The aim is to identify, from 13 crystals of space group Cmmm, a crystal whose bulk modulus equals 154.1 GPa with a tolerance of 5.0 GPa. Candidates are calculated one after another with MACE-MPA-0 in MACE. For each candidate, the volume per atom is already available from earlier calculations and is reported below.

\begin{tabular}{lr}
\hline
candidate & volume per atom (Å³) \\
\hline
HfTiN & 13.96 \\
Mg3FeF8 & 11.82 \\
NbMnO4 & 11.90 \\
TiNbAl2 & 16.47 \\
InAsO4 & 11.53 \\
FeNiBi2 & 20.41 \\
SnPb3Se4 & 29.59 \\
LaGaInPd & 23.49 \\
NaLiBi2O6 & 13.72 \\
ZrNb & 20.50 \\
Fe2Ni9Pd & 11.50 \\
SrPt3O6 & 12.73 \\
CoNiF4 & 11.88 \\
\hline
\end{tabular}

Earlier results for crystals of space group Cmmm indicate that those with a larger volume per atom mostly have a lower bulk modulus, and this trend guides the choice of candidates.

We begin with ZrNb, for which the bulk modulus is 112.1 GPa. Since the result lies below the target, the next candidate should have a smaller volume per atom. The choice is TiNbAl2 (16.47 Å³), giving 152.8 GPa. As this matches the target within the tolerance, the crystal sought has been found and the search terminates.